Using PET-OMat-S in UPET, we go through 10 point defects in crystals that contain silicon one at a time, looking for a substitution energy of 2.3 eV within 0.1 eV. From earlier calculations we already know the change in volume per atom of each candidate:

```
candidate,crystal structure,defect,change in volume (%)
ZrPt3Si4,Pm,"As-doped, cell of 32 atoms",1.06
Pt2SiGe,Pmc2_1,"Ga-doped, cell of 32 atoms",0.36
NbSi2C3,P3m1,"N-doped, cell of 24 atoms",-1.01
CaNi4Si2Pb,P-6m2,"Pt-doped, cell of 32 atoms",1.45
TiSi,Cmmm,"Zr-doped, +1.2% biaxial strain in the (100) plane, cell of 32 atoms",1.19
Pd2Si,P-62m,"Pt-doped, cell of 27 atoms",0.24
Si3N4,P31c,"Se-doped, cell of 28 atoms",3.41
Si,Ia-3,"As-doped, cell of 64 atoms",0.26
W3Si5Ge,Cm,"In-doped, cell of 27 atoms",2.48
CoNi3Si8,Pm-3m,"Au-doped, cell of 24 atoms",4.15
```

For point defects in crystals that contain silicon, earlier results suggest a simple rule: a larger change in volume per atom mostly means a higher substitution energy. We follow it here.

First up is Pt-doped Pd2Si, with a substitution energy of -0.1 eV.

Too low, so we move to a larger change in volume per atom and try Pt-doped CaNi4Si2Pb (1.45 %), which gives -0.5 eV.

For Pt-doped CaNi4Si2Pb, the value went the wrong way despite the rule of thumb. Clearly the change in volume per atom does not decide everything, and the search continues. Since the result is below the target, we pick Se-doped Si3N4, with a larger change in volume per atom of 3.41 %. Result: 7.7 eV.

A linear estimate from the last two results points to a change in volume per atom of roughly 2.12 %. The closest remaining candidate is In-doped W3Si5Ge, at 2.48 %, which gives 2.3 eV.

This crystal meets the target, and we stop after four runs.